The task is to find, among 11 films that contain cadmium, a crystal whose ionisation energy is 5.78 eV to within 0.05 eV. I run LDA calculations in VASP 6.6.1 for one candidate after another.

For each candidate, the mean nearest-neighbour distance is known from earlier calculations and is given here.

\begin{tabular}{lrrr}
\hline
candidate & crystal structure & film & mean nearest-neighbour distance (Å) \\
\hline
CdHgAsI(11-20) & R3m & 8.9 Å & 2.605 \\
HgCdTe2(11-20) & P3m1 & 9.1 Å & 2.739 \\
Cd2SeS(110) & P4/mmm & 5.5 Å & 2.636 \\
CdS(001) & rock salt & 10.8 Å & 2.628 \\
MgCd2Sn3O9(0001) & – & 15 Å, Mg at the surface & 2.038 \\
MgCdTe2(11-20) & P3m1 & 4.5 Å & 2.709 \\
Cd2TeS(11-20) & P3m1 & 8.6 Å & 2.531 \\
ZnCd2Sn3O9(0001) & – & 15 Å, Zn at the surface & 2.029 \\
Zn4CdSe5(100) & I-4m2 & 4.0 Å & 2.364 \\
ZnCdSb3I(010) & Cc & 5.0 Å & 2.668 \\
Zn3Cd2Se2S3(11-20) & R3m & 7.9 Å & 2.348 \\
\hline
\end{tabular}

Within films that contain cadmium, the earlier data show that a larger mean nearest-neighbour distance usually means a lower ionisation energy. This guides which crystal I look at next.

First I calculate Zn3Cd2Se2S3(11-20), which gives 6.18 eV. To bring the value down, I go to a crystal with a larger mean nearest-neighbour distance: Cd2TeS(11-20) (2.531 Å). It gives 5.74 eV. So this is the crystal the search was after, and I stop here.